At which biaxial strain in the (0001) plane does the mean nearest-neighbour distance of NbCrW2N4 (P3m1) come to 2.1549 Å, within 0.0010 Å? We answer this with CHGNet 0.3.0 calculations in the chgnet package. Runs are available at -2, -1, 0, +1 and +2 % and at no other setting.

The search begins at 0 %, which gives 2.1495 Å. With the value too low, the study turns to the side that the physics favours, because stretching a crystal usually moves its atoms apart. It runs +2 % and obtains 2.1603 Å. The last two runs define a straight line that hits the target at about +1.0 %. We calculate at the nearest available setting, +1 %, which gives 2.1544 Å. With this the search reaches 2.1549 Å within the tolerance and stops.